## Which of the crystals of space group Cmmm has the wanted density of states near the Fermi level

I am looking for a crystal among 14 crystals of space group Cmmm whose density of states near the Fermi level is 0.665 states/eV per atom, within 0.030 states/eV per atom. Each candidate is calculated in turn with r2SCAN+rVV10 in VASP. The volume per atom of each candidate is known from earlier calculations and is listed below.

| candidate | volume per atom (Å³) |
|---|---|
| NbW | 16.71 |
| TaSi | 15.51 |
| NbAg | 17.26 |
| HfTa2NbC4 | 11.39 |
| Nb3Pd | 17.21 |
| TlAuH4 | 12.88 |
| ZrSi | 18.15 |
| TiMo | 15.74 |
| AgW3 | 15.94 |
| ZrTi2Si2Ge | 16.11 |
| GaAuH4 | 11.18 |
| Ni2Pt3Si3Ge2 | 14.66 |
| Nb3Au | 17.81 |
| YAuH4 | 10.84 |

For crystals of space group Cmmm, those whose volume per atom is larger have mostly had a density of states near the Fermi level that is higher as well, according to earlier results. That guides which candidate comes next.

The first candidate is AgW3, and its density of states near the Fermi level comes out as 0.578 states/eV per atom.

Below target. The next choice is ZrTi2Si2Ge, with a larger volume per atom of 16.11 Å³, giving 0.498 states/eV per atom.

ZrTi2Si2Ge does not follow the rule of thumb: its result moved away from the target. So volume per atom is not the whole story. The search goes on. Since the value is too low, a larger volume per atom is needed. NbAg has 17.26 Å³ and gives 0.717 states/eV per atom.

The last two results, on a straight line, call for a volume per atom near 16.99 Å³. Nb3Pd comes closest with 17.21 Å³ and gives 0.809 states/eV per atom.

The result for Nb3Pd moved away from the target, against the rule of thumb, so volume per atom is not all that matters. The search continues. Since the value is too high, a smaller volume per atom is needed. NbW has 16.71 Å³ and gives 0.645 states/eV per atom.

That matches the target of 0.665 states/eV per atom, and the search stops after five runs.